Searching crystals of space group R-3m for a target band gap

This search asks which of 14 crystals of space group R-3m reaches a band gap of 0.990 eV, within 0.090 eV. The band gap is computed for a single candidate at each step, with r2SCAN+rVV10 in VASP 6.6.1. We took structures that had already been relaxed with r2SCAN.

For every candidate, the mean atomic mass is already known and listed here.

```
candidate  mean atomic mass (u)
Sn2SeS3                    68.8
WMo3                      117.9
Sc4InN5                    36.5
SnSiO4                     35.1
Zr3Nb2N5                   53.0
Sc4GaN5                    32.0
GaSb                       95.7
Sc4AlN5                    27.7
ZrGeO4                     38.0
SrZrN2                     51.7
Rb2Pb3Bi                  166.9
Zr3Hf2C5                   69.1
Ag                        107.9
Ta4WC5                     96.8
```

We let earlier results for crystals of space group R-3m guide the choice. In those, the ones with a higher mean atomic mass mostly have a smaller band gap.

1. The first candidate is WMo3, with a band gap of 0.000 eV.
2. That is too low, so the next candidate should have a lower mean atomic mass: Sn2SeS3, with 68.8 u. It gives 1.043 eV.

That lies close enough to 0.990 eV, so this is the crystal the search was meant to find.